Search among 10 crystals of space group C2/m for a density of 4.355 g/cm³, tolerance 0.100 g/cm³. Method: HSE06 in VASP, one candidate per run. The table lists the known mean atomic mass of each candidate.

| candidate | mean atomic mass (u) |
|---|---|
| MgVO2 | 27 |
| Cd2HgC3N6 | 45 |
| CdPb4Te5 | 158 |
| ZrHf2TiO8 | 52 |
| ZnPb4Te5 | 153 |
| Sc2Ge2O7 | 32 |
| Y2Cu3BiO6 | 56 |
| KTlO | 86 |
| MgVS2 | 35 |
| HgPb4Te5 | 167 |

Guide for the choice: among crystals of space group C2/m, a higher mean atomic mass has mostly come with a higher density in earlier results.

MgVS2 is calculated first and gives 3.424 g/cm³.

Below target. Next candidate: Y2Cu3BiO6, whose mean atomic mass is higher at 56 u. Result: 5.871 g/cm³.

Linear estimate from the last two results: mean atomic mass near 43 u. Closest remaining candidate: Cd2HgC3N6, at 45 u. Result: 5.517 g/cm³.

Summary after three runs: the wanted crystal should have a mean atomic mass from 35 u to 45 u. This estimate comes from the results and the search rule. No remaining candidate fits the interval. The best result was 3.424 g/cm³, for MgVS2.